15 crystals of two elements are candidates. Goal: mean nearest-neighbour distance 2.1723 Å within 0.0500 Å. The mean nearest-neighbour distance of each is computed in turn with PBE in CP2K.

The mean atomic mass of each candidate is already known:

```
candidate,structure,mean atomic mass (u)
FeO,R-3m,35.9
NiSi2,I4/mmm,38.3
Al2Fe,I4/mmm,36.6
AuIr,WC type,194.6
NbW,CsCl type,138.4
VC,WC type,31.5
SiO2,P3_221,20.0
La5Sn3,P6_3/mcm,131.3
NbNi4,I4/m,65.5
SnC3,R3m,38.7
Ge3Sn,P-6m2,84.1
RuW,P4/mmm,142.5
Ti3Hg,Cu3Au type,86.0
Si3C,R3m,24.1
HgO,zinc blende,108.3
```

Among crystals of two elements, a higher mean atomic mass mostly goes with a larger mean nearest-neighbour distance, according to earlier results. The search uses this. The first candidate is VC, with a mean nearest-neighbour distance of 2.1176 Å. The value is too low. NiSi2, with a higher mean atomic mass of 38.3 u, comes next and gives 2.3447 Å. A candidate with a lower mean atomic mass should bring the value down. The next one is FeO, whose mean atomic mass is 35.9 u, and it gives 2.1510 Å. This is the crystal that was sought. The search ends.